# Searching crystals that contain oxygen for a wanted value of density

We searched among 14 crystals that contain oxygen for one with a density of 7.4 g/cm³, within 0.2 g/cm³, calculating the density of one candidate at a time with PBEsol in VASP 6.6.1. For every candidate, the mean atomic mass had been known beforehand. The table below gave it.

| candidate | mean atomic mass (u) |
|---|---|
| HfTaSnO6 (Imm2) | 63.8 |
| Ni2SO (P3m1) | 41.4 |
| NbVO5 (Cc) | 32.0 |
| Sr4Hf3NbO12 (P-1) | 58.5 |
| TiGeO4 (P6_3) | 30.7 |
| TlNO3 (R3m) | 53.3 |
| Sr2CrWO6 (Fm-3m) | 50.7 |
| Ca6Ti2ZnCoO12 (R32) | 29.7 |
| MgZn6SnO8 (Cm) | 41.5 |
| MgZnO2 (P4/nmm) | 30.4 |
| Sr2ZrHfO6 (Fm-3m) | 54.1 |
| SnCO4 (R-3m) | 32.5 |
| SnSiO4 (Imm2) | 35.1 |
| SiGe2As4CO2 (P1) | 51.7 |

Among crystals that contain oxygen, earlier results showed that the density was mostly higher where the mean atomic mass was higher. The search followed this trend.

The first candidate was Ca6Ti2ZnCoO12, whose density came out as 4.2 g/cm³. Since the value was below the target, the search moved to a higher mean atomic mass with Sr2CrWO6, at 50.7 u, which gave 7.1 g/cm³. From the last two results, a linear estimate gave a mean atomic mass of about 52.9 u. Of those not yet calculated, TlNO3 was nearest at 53.3 u. It gave 5.3 g/cm³. Contrary to the rule of thumb, the value for TlNO3 lay further from the target, which showed that mean atomic mass alone did not decide the outcome. We continued. Since the value was below the target, the search moved to a higher mean atomic mass with HfTaSnO6, at 63.8 u, which gave 9.9 g/cm³. A straight line through the last two results put the target at a mean atomic mass of about 58.1 u. Of the remaining candidates, Sr4Hf3NbO12 came nearest, at 58.5 u, and gave 7.3 g/cm³. This crystal fell within the tolerance, so the search was complete after five runs.